With RPBE in GPAW 26.7.0, the minimum direct gap of 10 crystals that contain bromine is calculated in turn to find one within 0.200 eV of 4.546 eV. Relaxation of the structures was done separately, with r2SCAN. The mean atomic mass of each candidate is already known:

| candidate | structure | mean atomic mass (u) |
|---|---|---|
| CsCdBr3 | P6_3/mmc | 97.01 |
| CsGeI2Br | P4/mmm | 107.85 |
| CsPbI2Br | P4/mmm | 134.76 |
| CsCaBr3 | cubic perovskite | 82.54 |
| CsCaBr3 | P6_3/mmc | 82.54 |
| PbBr2 | rutile | 122.34 |
| CaBr2 | rutile | 66.63 |
| CsSnI2Br | P4/mmm | 117.06 |
| SnBr2 | rutile | 92.84 |
| SrBr2 | rutile | 82.48 |

The choice is guided by earlier results for crystals that contain bromine: where the mean atomic mass is higher, values of minimum direct gap are mostly lower.

The search starts with SnBr2: 1.863 eV. That is too low, so a crystal with a lower mean atomic mass comes next: CaBr2, with 66.63 u. It gives 4.594 eV. Being close enough to 4.546 eV, this crystal ends the search.